Calculations with MACE-MPA-0 in MACE are used to find the biaxial strain in the (001) plane that brings the volume per atom of SiO2 (I4/mmm) to 17.91 Å³, within 0.01 Å³. Calculations can be done at 0, +0.5, +1 and +1.5 % and at no other setting.

The first run, at 0 %, gives 17.81 Å³. It is known that stretching a crystal usually gives it more volume. With the current value too low, the search continues at +1 %, which yields 18.01 Å³. A linear estimate from the last two runs puts the target at about +0.50 %. The nearest available setting, +0.5 %, gives 17.91 Å³. The result lies close enough to 17.91 Å³, so the search stops after three runs.

The table below lists every run described above, in the order in which it was made.

```
strain (%)  volume per atom (Å³)
0                          17.81
1                          18.01
0.5                        17.91
```